In this example we search 11 films that contain nickel for one with a density of states near the Fermi level of 1.64 states/eV per atom, within 0.05 states/eV per atom. Each candidate's density of states near the Fermi level is calculated in turn with PBEsol in VASP 6.6.1. The table below lists the mean nearest-neighbour distance of each candidate, taken from earlier calculations.

| candidate | crystal structure | film | mean nearest-neighbour distance (Å) |
|---|---|---|---|
| AlGaNi6(111) | – | 8 Å, Al at the surface | 2.4535 |
| CoNi3(0001) | P6_3/mmc | 6.0 Å | 2.4159 |
| Ni2SiGe(010) | P2_1/m | 3.4 Å | 2.2370 |
| Ni3Pt2(001) | C2/m | 8.3 Å | 2.4841 |
| TiNiSi4(101) | P4/mmm | 9.5 Å | 2.3606 |
| NiPdSi2(010) | P2_1/m | 10.2 Å | 2.2915 |
| BeNi(110) | CsCl type | 9.1 Å | 2.2162 |
| TaNiB2(001) | – | 8 Å, Ni at the surface | 1.9756 |
| CoNi6(100) | C2/m | 14.9 Å | 2.4116 |
| FeNi2Pd2Pt(100) | C2 | 8.7 Å | 2.5246 |
| NiPtIr(0001) | – | 13 Å, Ir at the surface | 2.5399 |

For films that contain nickel, earlier results suggest that the density of states near the Fermi level is mostly higher where the mean nearest-neighbour distance is larger. This is our guide in choosing the next candidate.

Our first calculation is for CoNi6(100), and it gives 1.41 states/eV per atom. That falls short of the target, so we choose a candidate with a larger mean nearest-neighbour distance, namely Ni3Pt2(001) at 2.4841 Å. The calculation gives 1.66 states/eV per atom. That is within the tolerance. Ni3Pt2(001) has the required value, 1.66 states/eV per atom, found in two runs.